At which strain along [001] under uniaxial stress does the volume per atom of SrLi2TaNbO7 (I4mm) come to 11.573 Å³, within 0.010 Å³? This is answered with calculations in VASP 6.6.1, using PBEsol. Calculations are available only at -3, -2, -1 and 0 %.

At 0 %, the first run gives 11.738 Å³.
The last value was too high. It is known that stretching a crystal usually gives it more volume. We therefore try −2 %. With this setting the result is 11.571 Å³.
The result falls inside the tolerance. The search is complete.
Between the runs, the value would be exactly 11.573 Å³ at about −1.98 %, by interpolation.